Target: a lattice parameter b of 3.91 Å, within 0.01 Å, among 10 crystals of space group Pm that contain phosphorus. Each candidate is calculated with PET-OMat-S+D3(BJ) in UPET, one after the other.

The mean atomic mass of each candidate is already known and is listed below.

```
candidate      mean atomic mass (u)
Al3Ga2InP6                    43.42
Ga4SbAsP2                     67.19
GaIn5P6                       69.14
In8As5P3                      86.63
Al2AsP                        39.96
ScAl4Ga2InP8                  40.93
Ga2B2Sb2AsP                   63.81
Al2GaInAsP3                   50.79
Ga2In2Sb2AsP                  89.81
Al4GaIn3As2P6                 53.61
```

The choice of candidate follows a trend from earlier results for crystals of space group Pm that contain phosphorus: where the mean atomic mass is higher, the lattice parameter b is mostly larger as well.

Calculation of Ga2In2Sb2AsP comes first and gives 4.28 Å. Since the value is above the target, a crystal with a lower mean atomic mass is chosen next. This is Al2GaInAsP3, at 50.79 u, and it gives 3.96 Å. The last two results define a straight line that meets the target at a mean atomic mass of about 44.69 u. The nearest remaining candidate, Al3Ga2InP6 at 43.42 u, yields 3.90 Å. This crystal is the one that was looked for, and the search ends after three runs.